We sought the thickness of a film with (100) faces at which PdPt (C2/m) had a density of states near the Fermi level of 2.165 states/eV per atom, within 0.006 states/eV per atom, and answered the question with PBEsol in FLEUR MaX-R8.1. The calculations started from structures that had already been relaxed with PBE. Calculations could be performed at 4.6, 9.1, 13.7 and 18.2 Å, and at these settings alone.

The first run, at 4.6 Å, gave 2.220 states/eV per atom. The first run used the extreme setting at one end of the available range, and its value was already too high. Only settings on one side of it could therefore bring the value down, and the next run used 13.7 Å, which gave 2.148 states/eV per atom. The target lay between the results at 4.6 Å and 13.7 Å, so the next run was made at 9.1 Å, between the two. It gave 2.167 states/eV per atom. With this value inside the tolerance, the search was complete after three runs.

For reference, every run of this search is collected below in chronological order.

```
thickness (Å)  DOS within 0.2 eV of the Fermi level (states/eV per atom)
4.6                                                                2.220
13.7                                                               2.148
9.1                                                                2.167
```